## Locating a target elastic constant C13 among crystals of space group P-3m1

An elastic constant C13 of 119.05 GPa, to within 4.00 GPa, is the aim of a search among 10 crystals of space group P-3m1. Candidates are calculated one at a time with MACE-MPA-0 in MACE. The mean nearest-neighbour distance of each candidate is known from earlier calculations and is listed below.

| candidate | mean nearest-neighbour distance (Å) |
|---|---|
| CsRbCl2 | 3.3945 |
| CoCu | 2.4753 |
| LiZnSn2 | 2.7513 |
| RbK2Cr2AgO8 | 1.9664 |
| ScInN2 | 2.2994 |
| Sr3HfTi2O9 | 2.1372 |
| Y2SbTe2S | 2.9727 |
| CaGe2Sn2 | 2.8830 |
| VMnP2 | 2.3234 |
| MoTe2O9 | 1.9135 |

Among crystals of space group P-3m1, a lower elastic constant C13 is mostly seen where the mean nearest-neighbour distance is larger, according to earlier results. This guides the selection.

An elastic constant C13 of 19.95 GPa is obtained for the first candidate, LiZnSn2.

As the value is too low, MoTe2O9 is calculated next, its mean nearest-neighbour distance being smaller at 1.9135 Å. The result is 117.33 GPa.

The crystal sought is thus found after two runs.